Goal: among 17 crystals of space group C222, a crystal with a volume per atom of 10.336 Å³ (within 0.500 Å³). Each candidate was run singly with WC in SIESTA.

Listed below is the mean atomic mass of each candidate, known in advance.

| candidate | mean atomic mass (u) |
|---|---|
| Al6AsP5 | 32.64 |
| AgAuSn8 | 125.45 |
| Zr2HfTiS8 | 55.44 |
| Zr2HfTiO8 | 44.73 |
| Zr3HfO8 | 48.35 |
| Zr2HfVS8 | 55.70 |
| HfNb3O8 | 48.77 |
| AuPdSn8 | 125.31 |
| CoAuSn8 | 120.56 |
| Ti2GeO6 | 29.37 |
| HfTi3O8 | 37.51 |
| LaScTa2O8 | 56.15 |
| W2MoSi6 | 70.24 |
| TaNb3O8 | 48.97 |
| GeC2O6 | 21.41 |
| Ti2NbVO8 | 30.63 |
| CuAuSn8 | 121.02 |

Among crystals of space group C222, a higher mean atomic mass had mostly gone with a larger volume per atom in earlier results. The search was steered by this.

The first crystal calculated was Zr2HfTiO8, with a result of 13.452 Å³.

Result too high. Moved to a lower mean atomic mass with GeC2O6 (21.41 u): 10.584 Å³.

That matched the target of 10.336 Å³ within the tolerance, and the search among crystals stopped here.